At which share of Ge replaced by Ga does the lattice parameter c of SiGe2C (Cm) reach 5.9962 Å, within 0.0040 Å? Calculations with PET-OMAD-S in UPET 0.3.1 answer this. Values are available at 0, 6.25, 12.5 and 25 %. Other settings have no entries.

First run: at 12.5 %, 6.0208 Å. This is too high. One run does not show which way to go, so a second run is made at 25 %. It gives 5.9943 Å. That is within the tolerance. In total the search took two runs.